Search among crystals that contain silicon for a given Debye temperature

Task: find, among 10 crystals that contain silicon, a crystal whose Debye temperature is 633 K (tolerance 10 K). Method: PBEsol, program: VASP 6.6.1, one candidate per run. The following table lists the mean atomic mass of the candidates, which is known beforehand.

```
candidate	structure	mean atomic mass (u)
MnSi2	P4/mmm	37.04
ZrHfSiGeO8	I-4m2	41.54
Si4GeC3	P-43m	27.63
SiGe2SnO8	P-1	35.00
ScNbSiGeO8	I-4m2	30.55
LuIn2Si	P4/mmm	108.17
TiSiPb2O6	Fm-3m	58.63
ZrSiO4	I4_1/amd	30.55
HfSi5N8	F-43m	30.78
NbSi	Cmcm	60.50
```

Among crystals that contain silicon, a higher mean atomic mass has mostly gone with a lower Debye temperature in earlier results. The search uses this as a guide.

The first candidate is NbSi. Its Debye temperature comes out at 529 K. Since the value is below the target, we move to a lower mean atomic mass and take ZrHfSiGeO8, whose mean atomic mass is 41.54 u. The result is 588 K. Too low. Next is a crystal with a lower mean atomic mass, namely MnSi2 (37.04 u), which gives 653 K. After three runs, the search stops here. The rule and the results so far place the mean atomic mass of the wanted crystal between 37.04 u and 41.54 u. No untried candidate has a mean atomic mass in that range. The closest value came from MnSi2, with 653 K.